To find which of 13 crystals that contain germanium reaches a band gap of 1.0 eV (within 0.1 eV), I ran r2SCAN in VASP on one candidate after another.

I collected the mean nearest-neighbour distance of the candidates from earlier calculations in this table:

| candidate | structure | mean nearest-neighbour distance (Å) |
|---|---|---|
| VGe2B | P3m1 | 2.201 |
| Os2Ge3 | P-4c2 | 2.429 |
| Ge2SnO6 | C222 | 1.753 |
| Mg2SiGeSn2O10 | Cm | 1.891 |
| Si2GePbO8 | C2 | 1.672 |
| SrGe2PbO6 | P4/mmm | 2.070 |
| CaGe2 | P6_3mc | 2.694 |
| Si14GeSn | Cm | 2.364 |
| MgGeP2 | Pna2_1 | 2.370 |
| YGe2 | P6/mmm | 2.742 |
| MgZnGeO4 | Cm | 1.811 |
| Si5GeC6 | P3m1 | 1.892 |
| Ti3TaSi3Ge | Pm | 2.500 |

Earlier results for crystals that contain germanium suggest that the band gap is mostly smaller when the mean nearest-neighbour distance is larger. That guided my choice.

For YGe2, my first candidate, the band gap is 0.0 eV.

To bring the value up, Os2Ge3 is chosen for its smaller mean nearest-neighbour distance (2.429 Å). Result: 1.0 eV.

This crystal is the one I was searching for.